# Finding a target strain normal to the plane for Si4GeC3 (Pm) by varying the biaxial strain in the (001) plane

At which biaxial strain in the (001) plane does the strain normal to the plane of Si4GeC3 (Pm) reach 0.55 %, within 0.10 %? We answer this with calculations using PET-MAD-S 1.6 in UPET 0.3.1. Runs are available at -2, -1, +1 and +2 % and at no other settings.

Our starting point is +2 %, which gives -0.90 %. Our current value is too low. Because a crystal that is stretched in a plane usually gets thinner across it, the next run uses +1 %, and the result is -0.47 %. A linear estimate from the last two runs points to about -1.4 %. The nearest setting available is -1 %, and there the result is 0.50 %. That result is close enough to 0.55 %, and we can stop.